Using PBE in the unnamed code, I calculated the Young's modulus for one candidate at a time, to find which of 11 crystals that contain tin reaches 103.0 GPa within 4.0 GPa. The following table gives the mean nearest-neighbour distance of the candidates, taken from earlier calculations.

```
candidate,mean nearest-neighbour distance (Å)
Si2Sn (P3m1),2.4900
Sn2AsP (P4/mmm),2.8521
SiGe2SnO8 (Pm),1.8816
YScSn (I4/mmm),3.1060
SnSe2 (Fd-3m),2.7509
Si7Sn (Pm),2.3914
TiSnP2N6 (Imm2),1.7241
Sn4SeS7 (R3m),2.6132
SrCaSn2O6 (Pmm2),2.1562
KSn2BiO6 (C2/m),2.1060
ZnCdGeSnO6 (R3),1.9527
```

Earlier results for crystals that contain tin show that those with a larger mean nearest-neighbour distance mostly have a lower Young's modulus. I used this to guide the choice of candidates.

The first calculation, for SiGe2SnO8, gave 305.8 GPa. That is too high, so I took a crystal with a larger mean nearest-neighbour distance next: YScSn, with a mean nearest-neighbour distance of 3.1060 Å. It gave 94.4 GPa. Since this falls short of the target, I turned to a crystal with a smaller mean nearest-neighbour distance, namely SnSe2 (2.7509 Å), and obtained 47.2 GPa. With SnSe2 the result moved the wrong way, contrary to expectation from the mean nearest-neighbour distance. Other factors evidently play a part, and I carried on with the search. To bring the value up, the next crystal needed a smaller mean nearest-neighbour distance. I took Si7Sn, with 2.3914 Å, and the result was 128.7 GPa. The last two results, taken on a straight line, point to a mean nearest-neighbour distance of about 2.5048 Å. With 2.4900 Å, Si2Sn comes nearest of the remaining candidates, and its result was 103.0 GPa. This is the crystal I was looking for, so the search ends here.